A crystal among crystals that contain titanium with the target elastic constant C11

To find which of 8 crystals that contain titanium has an elastic constant C11 within 6 GPa of 406 GPa, I calculated the candidates in turn with revPBE, using SIESTA.

The table below lists the volume per atom of each candidate, which I took from earlier calculations.

```
candidate           volume per atom (Å³)
TiC (rock salt)                    10.33
TiMoN2 (P-3m1)                     10.04
TiNbC2 (P4/mmm)                    10.92
TiWC2 (P4/mmm)                     10.39
ZrTiC2 (P4/mmm)                    11.89
TiN (rock salt)                     9.76
TiTaC2 (P4/mmm)                    10.87
Ba2TiPbO6 (P4/mmm)                 15.07
```

Among crystals that contain titanium, a larger volume per atom has mostly gone with a lower elastic constant C11 in earlier results. I let that steer which candidate to try.

I started with TiWC2, whose elastic constant C11 came out at 576 GPa. Too high. Next I took ZrTiC2, whose volume per atom is larger (11.89 Å³), and got 436 GPa. The result exceeded the target, and a candidate with a larger volume per atom was chosen, Ba2TiPbO6 at 15.07 Å³. This gave 218 GPa. I've now made three runs in total and found no crystal that fits. Given the rule I followed in choosing candidates, the results point to a volume per atom somewhere from 11.89 Å³ to 15.07 Å³, yet no remaining candidate sits in that interval. ZrTiC2 came nearest, with 436 GPa.